Question: which of the 12 point defects in crystals that contain copper has a substitution energy of −0.408 eV, within 0.100 eV? I calculate the substitution energy with PBEsol in the unnamed code, one candidate at a time. The change in volume per atom of every candidate is known from earlier calculations. I list them here.

\begin{tabular}{lrrr}
\hline
candidate & crystal structure & defect & change in volume (\%) \\
\hline
Al12CuRu & Amm2 & Cd-doped, cell of 56 atoms & 0.79 \\
CuBSe2 & I-42d & Cl-doped, cell of 32 atoms & 1.08 \\
Mg2GaCuSe4 & I-42m & Cl-doped, cell of 40 atoms & 0.87 \\
Sr2Cu3O5 & Cmmm & Li-doped, cell of 40 atoms & -0.12 \\
Cu2AgPS4 & I-42m & Mn-doped, cell of 32 atoms & 0.69 \\
NbCuPd6 & P4/mmm & Co-doped, cell of 32 atoms & -0.04 \\
BaCu3O4 & Cmmm & Au-doped, cell of 32 atoms & 1.35 \\
CuPtAsS2 & Cmc2\_1 & Sb-doped, cell of 30 atoms & 3.44 \\
Ti2CuSb3 & P-4m2 & As-doped, cell of 24 atoms & -1.36 \\
Cu2HgSiTe4 & I-42m & Zn-doped, cell of 40 atoms & -0.99 \\
KY2CuS4 & Cmcm & As-doped, cell of 32 atoms & 0.96 \\
CdCu2SiS4 & Pmn2\_1 & Sb-doped, cell of 32 atoms & 3.39 \\
\hline
\end{tabular}

Among point defects in crystals that contain copper, a larger change in volume per atom has mostly gone with a higher substitution energy in earlier results, so I let the change in volume per atom guide my choice.

For Cl-doped Mg2GaCuSe4, the first candidate, the substitution energy is 0.380 eV.

That is above the target. I move to a smaller change in volume per atom and take Co-doped NbCuPd6 (−0.04 %), which gives 0.696 eV.

Co-doped NbCuPd6 does not follow the guide: its result is further off. So change in volume per atom is not the only thing that matters, and I continue. Since the value is too high, I pick Zn-doped Cu2HgSiTe4, whose change in volume per atom is smaller at −0.99 %. Result: −0.403 eV.

That is the one. I stop here.